**Search over biaxial strain in the (001) plane for a target density of FeCl2 (rutile)**

A search was made for the biaxial strain in the (001) plane that brought the density of FeCl2 (rutile) to 3.39 g/cm³, within 0.01 g/cm³, using calculations with PBE in Quantum ESPRESSO. The calculations were restricted to -2.4, -1.6, -0.8 and 0 %, and no other settings were available.

Starting at 0 %, the calculation gave a value of 3.33 g/cm³. The current value was too low, and because stretching a crystal usually lowers its density, the search turned to the side this implied. At −0.8 % the result was 3.36 g/cm³.

A linear estimate put the target at approximately −1.60 %. The closest setting that could be used was −1.6 %, where the result was 3.39 g/cm³. This value satisfied the tolerance set for the target, and the search finished after three runs in total.

The runs described above are listed below in the order in which they were made.

| strain (%) | density (g/cm³) |
|---|---|
| 0 | 3.33 |
| −0.8 | 3.36 |
| −1.6 | 3.39 |